## Finding the pressure at which MgZn2SeS2 (P3m1) reaches a target lattice parameter c

Using GPAW at the PBE level, I search for the pressure that brings the lattice parameter c of MgZn2SeS2 (P3m1) to 9.659 Å, with a tolerance of 0.009 Å. The settings available to me were 0, 1, 2, 3 and 4 GPa, and I have no results in between.

I begin at 0 GPa, where I find 9.758 Å. At this point my result was too high. It is known that pressure usually shortens the lattice parameters, so the next setting I chose was 1 GPa, and it yielded 9.706 Å.

Following a straight line through the last two runs, the target should lie near 1.9 GPa. The nearest available setting, 2 GPa, gives 9.659 Å. This matches the target of 9.659 Å within the tolerance, so I stopped the search after three runs.